Which of 9 crystals that contain potassium has a volume per atom of 35.392 Å³, within 1.000 Å³? We calculate the volume per atom one candidate at a time with PBEsol in VASP. The table below lists the mean atomic mass of each candidate, which is already known.

| candidate | structure | mean atomic mass (u) |
|---|---|---|
| K2CuWF6 | Fm-3m | 43.96 |
| K3Ag | Cu3Au type | 56.29 |
| KLaHfTiO6 | F-43m | 50.04 |
| K3Cr2AgO8 | P-3m1 | 32.65 |
| KLiZnTe2 | I-4m2 | 73.32 |
| Rb2K2ZnP2 | R3m | 53.78 |
| KNa3Br2O | Immm | 40.55 |
| K4HI3 | P4/mmm | 67.26 |
| K4CdAs2 | R-3m | 59.81 |

In earlier results for crystals that contain potassium, the ones whose mean atomic mass is higher mostly have a volume per atom that is larger, so the mean atomic mass is a useful guide here.

We start with KNa3Br2O, which gives a volume per atom of 24.473 Å³. That is too low, so a crystal with a higher mean atomic mass is next: Rb2K2ZnP2, whose mean atomic mass is 53.78 u. It gives 35.291 Å³. With that, the crystal we were after is found, after two runs.